### Finding the biaxial strain in the (001) plane at which TaTlCu2S4 (Ama2) reaches a target band gap

Which biaxial strain in the (001) plane gives TaTlCu2S4 (Ama2) a band gap of 1.50 eV? We accept results within 0.02 eV. The calculations use GPAW with PBEsol. We can only run the calculation at -2.4, -1.2, 0, +1.2 and +2.4 %. No other settings are available.

We begin with +2.4 % and obtain 1.71 eV. The first run used the setting at one end of the range, and its result was too high. Only settings on one side remain. The next run uses 0 % and gives 1.61 eV. A linear estimate puts the target at about -2.6 %. We choose the nearest setting, -2.4 %. The run gives 1.38 eV. A straight line through the last two runs reaches the target at about -1.1 %. The nearest available setting is -1.2 %. It gives 1.50 eV. The value matches 1.50 eV within the tolerance, and no further run is needed.